The goal is the strain along [100] under uniaxial stress that brings the volume per atom of Si3C2 (Cm) to 11.88 Å³, with a tolerance of 0.01 Å³. The runs use MACE-MPA-0 in MACE 0.3.16. Only the settings -3.6, -2.4, -1.2 and 0 % are available for runs.

Starting at 0 %, the calculation gives 12.06 Å³. The value so far is too high. Since stretching a crystal usually gives it more volume, the search moves to −1.2 %, which gives 11.99 Å³. From a linear estimate on the last two points, the target lies at about −3.1 %. The run at the nearest setting, −3.6 %, gives 11.86 Å³. The next run goes to −2.4 %, inside the interval from −3.6 % to −1.2 % that contains the target. It returns 11.92 Å³. The search ends without a match. −3.6 % and −2.4 % are adjacent settings whose results enclose the target of 11.88 Å³, but neither lies within the tolerance. The best result comes from −3.6 %, which gives 11.86 Å³. Interpolating linearly, the target corresponds to about −3.2 %.